## The pressure at which SrIBr (P4/nmm) reaches a target mean nearest-neighbour distance

At which pressure does the mean nearest-neighbour distance of SrIBr (P4/nmm) come to 3.29 Å, within 0.01 Å? Calculations with PBE+D3, run in CP2K 2026.2, are used to find out. Runs can be carried out at 0, 0.5, 1 and 1.5 GPa, and nowhere in between.

The initial calculation, at 1.5 GPa, returns 3.27 Å. At this stage the result is too low. It is known that pressure usually brings the atoms closer together, so the search moved to 1 GPa, which gave 3.29 Å. That is close enough to the target of 3.29 Å, and the search stops after two runs.